## Finding the biaxial strain in the (0001) plane that gives GaBSbAs (R3m) a target density

For GaBSbAs (R3m), we search for the biaxial strain in the (0001) plane that gives a density of 5.31 g/cm³ within 0.01 g/cm³, using MACE-MPA-0 in MACE. Runs exist only at the following settings: 0, +0.8, +1.6 and +2.4 %.

We start at +0.8 % and obtain 5.43 g/cm³. Because the value is too high and stretching a crystal usually lowers its density, the search chooses +1.6 % next. That run returns 5.37 g/cm³. A linear estimate from the last two runs puts the target near +2.40 %. We run at +2.4 %, the closest setting available, and obtain 5.31 g/cm³. This value falls within the tolerance of the target, so the search ends here after three runs.

All runs mentioned above appear in the table below, from first to last.

| strain (%) | density (g/cm³) |
|---|---|
| 0.8 | 5.43 |
| 1.6 | 5.37 |
| 2.4 | 5.31 |